**Finding the thickness of a film with (001) faces that gives YP (rock salt) a chosen mean nearest-neighbour distance**

The question here is which thickness of a film with (001) faces brings the mean nearest-neighbour distance of YP (rock salt) to 2.7784 Å, with a tolerance of 0.0020 Å. The runs were done with PET-OMat-S in UPET 0.3.1. The set of possible settings is limited to 5.6, 11.2, 16.8 and 22.4 Å.

We start at 16.8 Å and obtain 2.8030 Å. The result lies too high. A single run shows no direction, so we add one at 22.4 Å, giving 2.8096 Å. The last step went the wrong way, so we turn to 11.2 Å, on the other side. It gives 2.7911 Å. We are closer, but not there yet. Going further, to 5.6 Å, gives 2.7780 Å. This meets the target of 2.7784 Å within the tolerance, so no further runs are needed. In total the search took four runs.